### Screening crystals of space group P-62m that contain nitrogen for lattice parameter a

This section identifies which of 11 crystals of space group P-62m that contain nitrogen has a lattice parameter a of 5.2507 Å, within 0.0300 Å. The lattice parameter a is calculated for one candidate at a time with rev-vdW-DF2 in VASP. The mean atomic mass of each candidate is already known and is listed below.

| candidate | mean atomic mass (u) |
|---|---|
| Al5BN6 | 19.15 |
| GaB5N6 | 17.32 |
| B6SbN5 | 21.39 |
| InB5N6 | 21.08 |
| GaPN2 | 32.18 |
| AlB5N6 | 13.76 |
| AlBN2 | 16.45 |
| ScBN2 | 20.95 |
| B6AsN5 | 17.48 |
| ScB5N6 | 15.25 |
| B6P5N | 19.48 |

The choice of candidates rests on a trend seen in earlier results for crystals of space group P-62m that contain nitrogen, where a higher mean atomic mass mostly comes with a larger lattice parameter a.

1. For the first candidate, B6P5N, the calculation gives 5.3746 Å.
2. This is too high, so a crystal with a lower mean atomic mass is taken next: B6AsN5, whose mean atomic mass is 17.48 u. It gives 4.6218 Å.
3. By a linear estimate, the target corresponds to a mean atomic mass of about 19.15 u. Al5BN6, whose mean atomic mass of 19.15 u is nearest among the remaining candidates, yields 5.2713 Å.

With its result inside the tolerance, this crystal is the one sought, and no further candidates are examined.